**Which of the crystals that contain titanium has the wanted formation energy**

Which of 12 crystals that contain titanium reaches a formation energy of −0.36 eV/atom, within 0.08 eV/atom? PBEsol calculations in VASP 6.6.1 test one candidate at a time.

From earlier calculations, the candidates have the following mean nearest-neighbour distances:

```
candidate  structure  mean nearest-neighbour distance (Å)
Hf2Ti2CN3        R3m                                 2.18
Hf2TiC3        P-3m1                                 2.24
Ti3Ni5          Amm2                                 2.45
TiMnO3           R3c                                 1.91
Ti4GaSn        P-6m2                                 2.67
Mg2TiMnO6     P4/mmm                                 1.99
HfTiSn2O6       I4mm                                 2.01
Sc3TiN4        Pm-3m                                 2.20
Ti2S3O          Amm2                                 2.17
Ti2MoSnO8       Immm                                 1.98
Ca2HfTiO6     P4/mmm                                 2.10
Ti2TaN3         Immm                                 2.11
```

The choice is guided by earlier results for crystals that contain titanium: a larger mean nearest-neighbour distance has mostly come with a higher formation energy.

The search starts with Sc3TiN4, which gives −2.05 eV/atom. Since the result falls short of the target, the next candidate is chosen with a larger mean nearest-neighbour distance. This is Ti4GaSn, with a mean nearest-neighbour distance of 2.67 Å, and its calculation yields −0.41 eV/atom. This crystal is the one the search was looking for.